Among 12 crystals of three elements, one is sought whose Debye temperature equals 173 K within 10 K. The candidates are calculated one after the other with SevenNet-0 in SevenNet 0.13.0.

For each candidate, the already known mean atomic mass is listed below.

\begin{tabular}{lr}
\hline
candidate & mean atomic mass (u) \\
\hline
Hf3Si3N8 (C2) & 52.3 \\
Hf3AlC (Pm-3m) & 114.9 \\
NiPdSi (P3m1) & 64.4 \\
Ti2N2O (Cmc2\_1) & 27.9 \\
YTaPt2 (Amm2) & 165.0 \\
MgCuBi (half-Heusler) & 98.9 \\
ScAl3N4 (Pm-3m) & 22.7 \\
Ag2PdSn (Pm) & 110.2 \\
W3Mo2Si10 (C2/m) & 68.3 \\
SrLa3Bi2 (Immm) & 153.7 \\
Zr2HfN3 (I4/mmm) & 67.2 \\
ZnSnO3 (R3c) & 46.4 \\
\hline
\end{tabular}

Among crystals of three elements, the Debye temperature has in earlier results mostly fallen as the mean atomic mass rises, and the search is guided accordingly.

The first candidate is Zr2HfN3, whose Debye temperature comes out as 478 K. To lower the result, the search moves to a higher mean atomic mass: Ag2PdSn, with 110.2 u, gives 152 K. As the value falls short of the target, the next candidate should have a lower mean atomic mass. This is MgCuBi, at 98.9 u, which gives 177 K. This crystal therefore satisfies the condition, and the search ends after three runs.